At what uniaxial strain along z does the pressure of SiC (wurtzite) come to -4.8 GPa, within 0.2 GPa? Calculations with PBE in the unnamed code answer this. The available settings are limited to +0.6, +1.2, +1.8, +2.4 and +3 %.

The first calculation is done at +1.2 %. It comes out at -2.4 GPa. Our current value is too high, and stretching a crystal lowers the pressure in it. The search therefore moves to +2.4 %, which gives -4.7 GPa. The result is close enough to the target, so we are done after two runs.